For In2Si2O7 (C2/m), the strain along [100] under uniaxial stress is varied until the transverse strain comes to 0.4 % within 0.1 %, with each run calculated by PBE+D3 in CP2K. At present, the calculations can be carried out at -2.4, -1.2, +1.2 and +2.4 % only.

At +1.2 %, the first result is −0.4 %.

So far the result is too low. It is known that a crystal that is stretched in one direction usually shrinks across it. Following this, the search moves to −1.2 % and obtains 0.4 %.

Here the result falls within the tolerance around the target 0.4 %, and the search ends.